At which biaxial strain in its plane does the film height of WMoS4 (single layer) reach 3.071 Å, within 0.008 Å? Calculations with PBE in VASP answer this. Runs can only be done at 0, +1, +2 and +4 %. Nothing in between is available.

The search begins at 0 %, with a result of 3.133 Å. With the first run at an extreme setting giving too high a value, there was only one way to go, and +2 % was run next, giving 3.092 Å.

The target is still ahead in the same direction. At +4 %, the result is 3.053 Å. The target lies between the results for +2 % and +4 %, two neighbouring settings, but neither result is within the tolerance. The closest is +4 %, with 3.053 Å. A straight line between the two results reaches 3.071 Å at about +3.1 %.

The table lists all runs described above, in the order in which they were made.

```
strain (%)  height (Å)
0                3.133
2                3.092
4                3.053
```